Zr2Hf3N5 (R-3m): setting the uniaxial stress by strain along [1-100] under uniaxial stress

Calculations with r2SCAN, run in VASP, are used to find the strain along [1-100] under uniaxial stress at which Zr2Hf3N5 (R-3m) has a uniaxial stress of −3.60 GPa to within 0.70 GPa. Only the following settings can be calculated: -2, -1, +1 and +2 %.

The search starts at −2 %, which gives −7.63 GPa. Because more stretching needs more tensile stress, a value that is too low points towards −1 %. That setting yields −3.64 GPa. The result is close enough to the target, and no further runs are needed.